We ask at which share of Br replaced by Se the lattice parameter a of BeBr2 (Ibam) reaches 5.08 Å within 0.08 Å, and answer this with MACE-MPA-0+D3(BJ) calculations in MACE 0.3.16. We compute this quantity only at 0, 5, 12.5 and 25 %.

Starting at 5 %, we obtain a value of 5.47 Å.

This is too high, and a single run does not show which way to go, so we add a second run at 0 %, which gives 5.50 Å.

Since the step points in the wrong direction, we reverse and calculate at 25 %, which gives 4.92 Å.

A straight line through the last two runs reaches the target at about 18.1 %. The nearest available setting, 12.5 %, gives 5.33 Å.

Neither 12.5 % nor 25 % yields a result within the tolerance, although the target of 5.08 Å lies between them. We report 25 % as the closest, with 4.92 Å, and a straight line through both results meets the target at about 20.1 %.